# Finding the pressure that gives SnPBr (P3m1) a chosen maximum zone-centre phonon frequency without LO shift

Let me now determine at which pressure the maximum zone-centre phonon frequency without LO shift of SnPBr (P3m1) equals 321.38 cm⁻¹ to within 0.50 cm⁻¹. I calculate it with r2SCAN+rVV10, running the unnamed code. For this question I work with the settings 0, 0.5, 1 and 2 GPa only, because those are the ones at which a run can be done.

To start, I take 0 GPa and get 316.14 cm⁻¹.

My first run used a setting at one end of the range, and the value came out too low. That leaves settings on one side only, so I try 1 GPa next, which gives 321.17 cm⁻¹.

This is near enough to 321.38 cm⁻¹, and the search is finished.